Finding the pressure that gives V3Sn (P6_3/mmc) a set lattice parameter a

Target: a lattice parameter a of 5.592 Å for V3Sn (P6_3/mmc), within 0.005 Å. Calculations with r2SCAN in VASP search over pressure. Available settings for runs: 0, 2, 4 and 8 GPa, and none in between.

At 0 GPa, the result is 5.619 Å. So far the result is too high, and pressure usually shortens the lattice parameters. The search therefore moves to 2 GPa: 5.593 Å. That meets the target of 5.592 Å within tolerance. The search stops here, after two runs.